Among 16 sheets that contain selenium, we look for one with a minimum direct gap of 1.52 eV, to within 0.04 eV. Each candidate is calculated in turn, with rev-vdW-DF2 in Quantum ESPRESSO 7.5. Here is the mean nearest-neighbour distance for each candidate, taken from earlier calculations.

```
candidate                          form  mean nearest-neighbour distance (Å)
ZrSn2Se6                   single layer                               2.7139
MoSe2                      single layer                               2.5351
MoTeSe       parallel, Te over a hollow                               2.6065
ZrHf2Se5S                  single layer                               2.6322
ZrSe2                      single layer                               2.6948
SnSeS                          4 layers                               2.6572
In2SeS                     single layer                               2.6037
HgGeSe2                    single layer                               2.6223
ZrSeS                          3 layers                               2.6075
Sc2Te2Se                       2 layers                               2.8275
Ge2Sb4Te7Se                single layer                               2.9350
GaIn5Se4S2                 single layer                               2.5723
InSe                           2 layers                               2.6858
Ge2Sb2Se5                  single layer                               2.8057
Sn2SeS3                        2 layers                               2.6083
Mo3TeSe5                   single layer                               2.5548
```

For sheets that contain selenium, earlier results suggest a simple rule: a larger mean nearest-neighbour distance mostly means a smaller minimum direct gap. We follow it here.

The first candidate, Sn2SeS3, comes out at 0.86 eV.

Below the target, so we choose MoSe2, whose mean nearest-neighbour distance of 2.5351 Å is smaller, and obtain 1.51 eV.

This is the crystal we were looking for, found after two runs.